Search over strain along [0001] under uniaxial stress for the target mean nearest-neighbour distance of AlInCu2O4 (P-6m2)

Runs with PET-OMat-S in UPET determine at which strain along [0001] under uniaxial stress the mean nearest-neighbour distance of AlInCu2O4 (P-6m2) equals 1.9266 Å, within 0.0020 Å. The available runs cover -1, 0, +1 and +2 % and no other settings.

We start at 0 % and obtain 1.9149 Å.

The value so far is too low. Since stretching a crystal usually moves its atoms apart, the search moves to +2 %, which gives 1.9371 Å.

The last two runs, joined by a straight line, point to roughly +1.1 %. At +1 %, the nearest available setting, the result is 1.9259 Å.

With the result inside the tolerance around the target of 1.9266 Å, the search finishes after three runs.